**Target mean nearest-neighbour distance for CaCdF4 (R-3m), varying the biaxial strain in the (10-10) plane**

The question is at which biaxial strain in the (10-10) plane the mean nearest-neighbour distance of CaCdF4 (R-3m) comes to 2.3548 Å, within 0.0020 Å. It is settled by PET-OMat-S calculations run in UPET. Calculations are available at 0, +0.75, +1.5 and +2.25 % and at no other settings.

First run at +0.75 % gives 2.3668 Å.

The result lies above the target, so a second run at +2.25 % is needed to find the direction. It gives 2.3414 Å.

A linear estimate from the last two runs points to about +1.46 %. The closest available setting, +1.5 %, gives 2.3537 Å.

The search ends with this run, as the result lies within the tolerance.

Full run list, in order:

```
strain (%)	mean nearest-neighbour distance (Å)
0.75	2.3668
2.25	2.3414
1.5	2.3537
```